## Locating the share of In replaced by Ga that yields a desired mean nearest-neighbour distance for In5Sb2As3 (Cm)

Using VASP with PBE, we search for the share of In replaced by Ga that brings the mean nearest-neighbour distance of In5Sb2As3 (Cm) to 2.55 Å within 0.01 Å. No setting other than 0, 20, 60, 80 and 100 % can be sampled.

The first run, at 20 %, gives 2.66 Å. This is too high, and one run does not show which direction lowers it. A second run at 80 % gives 2.55 Å. This lies within the tolerance, and the search ends after two runs.